Worked example: which pressure yields the wanted density of states near the Fermi level for HfSn3Se8 (Pm-3m)

We want the pressure at which HfSn3Se8 (Pm-3m) has a density of states near the Fermi level of 0.672 states/eV per atom. A deviation of up to 0.005 states/eV per atom is acceptable. The calculations use rSCAN in VASP 6.6.1. The geometries used here come from an earlier relaxation with PBEsol. Only the settings 0, 2, 4 and 8 GPa are available for the calculations.

At 0 GPa, the calculation gives 0.710 states/eV per atom. The first setting lies at the end of the range. Its value is too high. So the search continues on the one side that is left, with 2 GPa. This gives 0.685 states/eV per atom. That step was in the right direction, but too short. The next run is at 4 GPa. It yields 0.662 states/eV per atom. No available setting meets the tolerance. The target 0.672 states/eV per atom falls between the results for 2 GPa and 4 GPa, which are neighbours. We report 4 GPa as the closest, giving 0.662 states/eV per atom. Linear interpolation puts the target near 3.1 GPa.